Target: a mean nearest-neighbour distance of 2.96 Å for KH (rock salt), give or take 0.01 Å. The setting to find is the share of K replaced by Rb. Calculations are done with PBEsol in VASP 6.6.1. The available settings are 0, 25, 50, 75 and 100 %. There are no runs at any other setting.

First run, at 50 %: 2.89 Å. 100 % next, since the result is too low and a single run shows no direction. It gives 2.96 Å. Inside the tolerance. The search finishes after two runs.